Question: which biaxial strain in the (0001) plane brings the in-plane stress of ZnS (P6_3mc) to 0.602 GPa, within 0.200 GPa? We use Stillinger-Weber calculations in LAMMPS to find out. You can run the calculation at -1.6, -0.8, +0.8 and +1.6 %, but at no other setting.

First we calculate at +1.6 %. This gives 1.467 GPa. The value so far is too high. Since more stretching needs more tensile stress, we move to -0.8 %. It gives -0.951 GPa. From the last two runs, a straight line points to about +0.74 %. We use +0.8 %, the nearest available setting. The result is 0.736 GPa. This is within the tolerance, so the search ends.

Here are all the runs, listed in the order in which they were done.

<table>
<tr><th>strain (%)</th><th>in-plane stress (GPa)</th></tr>
<tr><td>1.6</td><td>1.467</td></tr>
<tr><td>-0.8</td><td>-0.951</td></tr>
<tr><td>0.8</td><td>0.736</td></tr>
</table>